This exercise finds the biaxial strain in the (110) plane giving AlAgTe2 (I-42d) a band gap of 2.086 eV, within 0.007 eV. All runs are HSE06 calculations in VASP 6.6.1. Structure relaxation was done separately, with r2SCAN, before these runs. The choice of settings is limited to -1.6, -0.8, 0, +0.8 and +1.6 %.

We start at 0 % and obtain 2.054 eV. Since the value is too low and the direction is unknown, we try +1.6 %. This gives 1.983 eV. The last two runs define a line that meets the target near −0.72 %. Running at −0.8 %, the nearest setting, gives 2.087 eV. The result lies within the tolerance, and the target of 2.086 eV is met after three runs.